Target: a volume per atom of 9.72 Å³ for ScAlGa2O6 (R3), within 0.01 Å³. I vary the strain along [0001] under uniaxial stress and calculate with PET-OMAD-S, using UPET. Runs are possible at -2.4, -1.2, 0, +1.2 and +2.4 % only.

I begin with +2.4 % and get 9.96 Å³. The value so far is too high. Since stretching a crystal usually gives it more volume, I moved to +1.2 %, which gave 9.89 Å³. A straight line through the last two runs reaches the target at about −1.7 %. The nearest setting available is −1.2 %, which gives 9.76 Å³. The last two points, joined by a straight line, put the target near −1.9 %. Closest available: −2.4 %. It gives 9.70 Å³. The results for −2.4 % and −1.2 % lie on either side of 9.72 Å³, and these two settings are neighbours. Both are outside the tolerance, so the search stops here. −2.4 % comes closest, with 9.70 Å³. A linear estimate gives −2.0 % for the target.